### Which of the crystals of space group Cmc2_1 has the wanted volume per atom

Our search covers 11 crystals of space group Cmc2_1. The target is a volume per atom of 18.2 Å³ with a tolerance of 0.4 Å³. Each step is one calculation with PBE+U in VASP. The mean atomic mass is already known for every candidate. It is listed below.

| candidate | mean atomic mass (u) |
|---|---|
| Cs2VCuO4 | 55.5 |
| V2SnO5 | 37.6 |
| Rb2VCuO4 | 43.7 |
| V2SiO5 | 26.2 |
| V2GeO5 | 31.8 |
| Rb2VAgO4 | 49.2 |
| ScV3CdO8 | 33.7 |
| CaV3FeO8 | 29.0 |
| CaNb2Fe2O9 | 34.4 |
| VFeO3F | 29.0 |
| SrV2O4 | 36.2 |

We can make use of earlier results for crystals of space group Cmc2_1. In those, the mean atomic mass and the volume per atom mostly rise together, so a higher mean atomic mass points to a larger volume per atom. We start the search with VFeO3F and obtain 11.2 Å³. Too low. To bring the value up, we move to a higher mean atomic mass. The next candidate is Rb2VAgO4 with 49.2 u, and it gives 20.1 Å³. The last two results define a straight line. It reaches the target at a mean atomic mass of roughly 44.9 u, so we take Rb2VCuO4, with 43.7 u. The result is 18.4 Å³. We are now within the tolerance, so this is the crystal the search was meant to find.